There are 11 films that contain aluminium to choose from. We want one with an ionisation energy of 5.44 eV, give or take 0.07 eV. Each candidate is calculated in turn with PBEsol in VASP.

Earlier calculations supply one number per candidate: its band gap. The table gives these numbers.

| candidate | crystal structure | film | band gap (eV) |
|---|---|---|---|
| Al2In2As3P(010) | Cm | 10.3 Å | 0.815 |
| GaAlP2(010) | Pmc2_1 | 13.3 Å | 1.528 |
| AlCdAsSe(11-20) | R3m | 8.2 Å | 1.675 |
| AlGaO3(11-20) | R3c | 9.8 Å | 2.266 |
| Al3In2AsP4(11-20) | R3m | 4.0 Å | 1.954 |
| Al2O3(0001) | R-3c | 13.0 Å | 4.909 |
| Al3Sb2As(11-20) | P3m1 | 8.5 Å | 0.727 |
| Al2In3Sb4As(11-20) | R3m | 6.7 Å | 0.175 |
| AlGaS3(010) | C2/m | 3.6 Å | 1.491 |
| Al2Ga3SbAs4(11-20) | R3m | 8.2 Å | 0.840 |
| Sc2AlInN4(010) | Cm | 6.3 Å | 0.956 |

For films that contain aluminium, earlier results point one way. When the band gap is larger, the ionisation energy is mostly higher too. That helps decide which candidate to try. For Al3In2AsP4(11-20), the first candidate, the ionisation energy is 5.72 eV. Too high. GaAlP2(010) has a smaller band gap, namely 1.528 eV, so it comes next. It gives 5.43 eV. This is the crystal the search was looking for.